The task: find the share of In replaced by Ga at which InSb (zinc blende) has a mean nearest-neighbour distance of 2.69 Å, to within 0.01 Å. We compute with PET-MAD-S 1.6 in UPET 0.3.1. The set of possible settings consists of 0, 25, 50, 75 and 100 % and nothing in between.

A first run at 0 % returns 2.83 Å. We start at the end of the available settings, and the value comes out too high. The remaining settings all lie on one side, so we take 25 % next and find 2.74 Å. The last two runs, joined by a straight line, reach the target near 39 %. The run at 50 %, the nearest setting, returns 2.72 Å. We continue in the same direction to 75 % and get 2.69 Å. That is close enough to the target 2.69 Å, and the search ends. It takes four runs in total.